We screen 9 crystals of space group Pmc2_1 for a density of 8.6 g/cm³, with a tolerance of 0.2 g/cm³. Each calculation uses PBEsol in VASP and treats a single candidate. For guidance, the known mean atomic mass of each candidate appears below.

```
candidate,mean atomic mass (u)
ZrHfIn2,125
Pt2SiSn,134
AlGaAsN,46
CoAgSi2,56
Ir4Si3Ge,116
Fe2TeC,63
FeNiB2,34
ZnCdWO4,61
CdCuGeO4,45
```

Earlier results for crystals of space group Pmc2_1 show that a higher mean atomic mass mostly goes with a higher density. This trend guides the choice of candidates.

Our first candidate, CoAgSi2, yields 6.7 g/cm³.

The value lies below the target, so we move to a higher mean atomic mass. Fe2TeC has 63 u and gives 8.5 g/cm³.

It matches 8.6 g/cm³ within the tolerance. The search ends after two runs.